Question: which of these 15 crystals of space group R3m that contain oxygen reaches a minimum direct gap of 1.036 eV, within 0.080 eV? We answer it with PBE+D3(BJ) in VASP 6.6.1, one candidate per run.

Earlier calculations give the mean nearest-neighbour distance of each candidate. The table lists them.

| candidate | mean nearest-neighbour distance (Å) |
|---|---|
| LaAlO3 | 2.097 |
| PtSO | 2.209 |
| PdSO | 2.193 |
| CeZrS2O2 | 2.362 |
| CaMg2HgO4 | 2.229 |
| LiNO3 | 1.412 |
| TaVMo2O11 | 1.781 |
| RbLiBr2O8 | 1.774 |
| AlGaO3 | 1.858 |
| Y2TeSeO | 2.622 |
| LiAsO3 | 1.711 |
| LiPO3 | 1.561 |
| RbKBr2O8 | 1.922 |
| YAlO3 | 2.066 |
| ScAlO3 | 1.977 |

Among crystals of space group R3m that contain oxygen, the minimum direct gap is mostly smaller where the mean nearest-neighbour distance is larger. This is known from earlier results. We choose candidates with it in mind.

The search begins with ScAlO3, which gives 3.144 eV.

This is too high. So we pick a crystal with a larger mean nearest-neighbour distance: CeZrS2O2, with 2.362 Å. It gives 1.141 eV.

The value is above the target. So the next crystal should have a larger mean nearest-neighbour distance. Y2TeSeO has 2.622 Å, and it gives 1.035 eV.

So this crystal is the one we wanted. We stop.